PBEsol calculations in GPAW are run one candidate at a time to find which of 13 crystals of space group R3 has a band gap of 3.426 eV, within 0.100 eV. Relaxation of the structures had been done with r2SCAN in advance.

Known values of mean atomic mass for all candidates are as follows.

| candidate | mean atomic mass (u) |
|---|---|
| YSc2InO6 | 38.96 |
| Be4CdAu3 | 92.42 |
| Mg2TiSiO6 | 22.06 |
| Li2TaNbO6 | 38.37 |
| Zr6CN3 | 60.14 |
| Co4Se7S | 68.38 |
| Be4InAu3 | 92.72 |
| Co4Se3S5 | 52.75 |
| LiTa2AgSe6 | 95.05 |
| AlFeBi2O6 | 59.68 |
| NaTi2BiO6 | 42.37 |
| TiAlBi2O6 | 58.88 |
| Si5Ge7 | 54.07 |

Among crystals of space group R3, a higher mean atomic mass has mostly gone with a smaller band gap in earlier results. The search uses this as a guide.

1. The search begins with Co4Se7S, which gives 0.000 eV.
2. Too low. Next comes Mg2TiSiO6, whose mean atomic mass is lower at 22.06 u, and it gives 3.447 eV.

That value lies within the tolerance, and the search among crystals ends here after two runs.